The biaxial strain in the (001) plane is sought at which the density of NaZnSb (P4/nmm) comes to 5.008 g/cm³, to within 0.010 g/cm³. Runs use PET-OMAD-S with UPET. The answer is limited to the computed settings, which are -2, -1, 0, +1 and +2 %.

The first run, at 0 %, gives 4.886 g/cm³. The value so far is too low. Since stretching a crystal usually lowers its density, the next run uses −1 %, which gives 4.947 g/cm³.

A linear estimate through the last two points gives about −2.0 %, so the next run is at −2 %. It yields 5.014 g/cm³. The result lies within the tolerance, and the search stops here.